## Locating a crystal with a given maximum zone-centre phonon frequency without LO shift among crystals of space group P2

Which of 12 crystals of space group P2 has a maximum zone-centre phonon frequency without LO shift of 161 cm⁻¹, to within 6 cm⁻¹? The maximum zone-centre phonon frequency without LO shift is calculated for one candidate at a time, with PBE in VASP 6.6.1. Earlier calculations have already provided the mean nearest-neighbour distance for all the candidates, which are listed here.

```
candidate,mean nearest-neighbour distance (Å)
HfTi3O8,1.905
LiAlW2O8,1.874
AlAuMo2O8,1.884
Zr3HfO8,2.054
Te5Se,2.770
MgZnW2O8,1.893
HfSi3O8,1.793
SnSiO4,1.728
HfSi2SnO8,1.841
HfSiGe2O8,1.841
SiGe3O8,1.841
AlAgMo2O8,1.871
```

In earlier results for crystals of space group P2, crystals with a larger mean nearest-neighbour distance have usually had a lower maximum zone-centre phonon frequency without LO shift. The search makes use of this trend.

We start with LiAlW2O8. Its maximum zone-centre phonon frequency without LO shift is calculated to be 897 cm⁻¹. To bring the value down, we pick a crystal with a larger mean nearest-neighbour distance: Zr3HfO8, at 2.054 Å. This gives 748 cm⁻¹. A straight line through the last two results puts the target at a mean nearest-neighbour distance of about 2.763 Å. Of the remaining candidates, Te5Se comes nearest (2.770 Å), and it gives 163 cm⁻¹. As this falls within the tolerance, the search ends with this crystal, after three runs in total.